Identification of a crystal with a specified density among crystals of space group P4/mmm

This record covers a search among 16 crystals of space group P4/mmm for a density of 4.960 g/cm³ within 0.300 g/cm³. The density of each candidate was calculated individually, using PBE in CP2K.

Known values of the mean atomic mass for the candidates are tabulated below.

\begin{tabular}{lr}
\hline
candidate & mean atomic mass (u) \\
\hline
NbCrC2 & 42 \\
TaO2F & 58 \\
SrTa2SnO6 & 66 \\
BaPd2P2 & 82 \\
YAlN2 & 36 \\
Sn2TeS & 99 \\
GaNi3Hg2 & 108 \\
MgSn2PbO6 & 56 \\
ScH2F & 16 \\
ZrHfN2 & 74 \\
GaP & 50 \\
AlCo2Ag & 63 \\
TiAl2Ag & 52 \\
TiRu2W & 108 \\
Co2AgMo & 80 \\
SrHfTi2O6 & 46 \\
\hline
\end{tabular}

Among crystals of space group P4/mmm, earlier data showed mean atomic mass and density mostly rising together: a higher mean atomic mass usually meant a higher density. Candidates were picked accordingly.

The search started with TaO2F, which gave 6.345 g/cm³. To bring the value down, a lower mean atomic mass was needed. SrHfTi2O6, at 46 u, was calculated and returned 6.447 g/cm³. The result for SrHfTi2O6 moved away from the target, contrary to the rule of thumb, so the mean atomic mass was not all that counted. The search continued. With the result too high, the search moved to a lower mean atomic mass: YAlN2 (36 u), which gave 4.855 g/cm³. This crystal satisfied the criterion, and the search was closed.